**Screening crystals of space group P3m1 by maximum zone-centre phonon frequency without LO shift**

We search 12 crystals of space group P3m1 for a maximum zone-centre phonon frequency without LO shift of 171 cm⁻¹, with a tolerance of 30 cm⁻¹, calculating one candidate at a time with PBEsol in the unnamed code.

From previous calculations we already know the mean nearest-neighbour distance of each candidate. These values are collected in the following table.

<table>
<tr><th>candidate</th><th>mean nearest-neighbour distance (Å)</th></tr>
<tr><td>Al4GaP7N12</td><td>1.779</td></tr>
<tr><td>LaZnAuBi2</td><td>2.827</td></tr>
<tr><td>Ga5InAs6</td><td>2.469</td></tr>
<tr><td>TaNb2CN2</td><td>2.214</td></tr>
<tr><td>NiCuRu</td><td>2.502</td></tr>
<tr><td>In2TlP3</td><td>2.554</td></tr>
<tr><td>Si7GeC8</td><td>1.891</td></tr>
<tr><td>TaWSiC</td><td>2.297</td></tr>
<tr><td>Ga6PN5</td><td>1.980</td></tr>
<tr><td>Hf2TaC2N</td><td>2.234</td></tr>
<tr><td>Nb2MoCN2</td><td>2.156</td></tr>
<tr><td>Cd5HgTe6</td><td>2.811</td></tr>
</table>

In earlier results for crystals of space group P3m1, crystals with a larger mean nearest-neighbour distance have usually had a lower maximum zone-centre phonon frequency without LO shift. The search makes use of this trend. First, In2TlP3 is calculated, giving a maximum zone-centre phonon frequency without LO shift of 321 cm⁻¹. This is too high, so the next candidate should have a larger mean nearest-neighbour distance: Cd5HgTe6, with 2.811 Å. It gives 159 cm⁻¹. The target of 171 cm⁻¹ is met within the tolerance, so this is the crystal we wanted.